**Finding the shear strain between [1-100] and [0001] that gives Cu3Ag2 (R-3m) a chosen mean nearest-neighbour distance**

This section looks for the shear strain between [1-100] and [0001] at which the mean nearest-neighbour distance of Cu3Ag2 (R-3m) comes to 2.554 Å (to within 0.001 Å). The calculations use PBEsol in VASP. A run may be requested at 0, +1.12, +2.25 and +3.38 %, but not at any other setting.

A first calculation at 0 % yields 2.570 Å.

With the first setting already at the limit of the range and its result too high, every remaining candidate lies on one side. Next in line is +1.12 %, with a result of 2.564 Å.

Drawing a straight line through the last two results, we expect the target at about +3.0 %. The nearest setting we can use is +3.38 %. It gives 2.554 Å.

Since this is close enough to 2.554 Å, the search ends at this point.